### Finding the biaxial strain in its plane that gives PtSeS (single layer) a target film height

For PtSeS (single layer), we search for the biaxial strain in its plane that gives a film height of 2.71 Å within 0.01 Å, using PBEsol in VASP 6.6.1. The data set contains runs at -3, -1.5, 0, +1.5 and +3 % only.

Starting at 0 %, the calculation gives 2.61 Å. Since the value is too low and one run gives no direction, the next run goes to -3 %. It returns 2.75 Å. A linear estimate from the last two runs puts the target near -2.1 %. We run at -1.5 %, the closest setting available, and obtain 2.68 Å. No setting meets the target. The results at -3 % and -1.5 %, two neighbouring settings, bracket 2.71 Å, but neither lies within the tolerance. The closest is -1.5 %, with 2.68 Å, and a straight line between the two results reaches the target at about -2.1 %.